Mean nearest-neighbour distance of Ti3Nb2Cr3N8 (Pm) as a function of biaxial strain in the (010) plane

The aim is to establish the biaxial strain in the (010) plane for which the mean nearest-neighbour distance of Ti3Nb2Cr3N8 (Pm) lies within 0.0004 Å of 2.0739 Å. To this end, runs at several settings were made with PBEsol in the unnamed code. The available settings are restricted to 0, +1.2, +2.4 and +3.6 %, and no intermediate values can be computed.

The search begins at 0 %, where the value obtained is 2.0673 Å. At this stage the result is too low. It is known that stretching a crystal usually moves its atoms apart, and the search therefore moves to +2.4 %, where the value is 2.0757 Å. As 0 % and +2.4 % give results on opposite sides of the target, the next run is placed between them, at +1.2 %. Its result is 2.0736 Å. The result is thus close enough to the target, and the search is complete after three runs. If one interpolates between the runs, the setting for exactly 2.0739 Å is about +1.37 %.